**SrBiSbO6 (P312): finding the pressure that gives the wanted lattice parameter c**

The task: find the pressure at which SrBiSbO6 (P312) has a lattice parameter c of 4.941 Å, within 0.030 Å. We use PBEsol in the unnamed code for each run. The calculations can be done at 0, 5, 10, 15 and 20 GPa. No other settings are available.

The first try is at 0 GPa, and it gives 5.351 Å. With the value too high, we look to what we know: pressure usually shortens the lattice parameters. This points to 10 GPa, which gives 4.959 Å. This is close enough to the target of 4.941 Å, and we stop after two runs.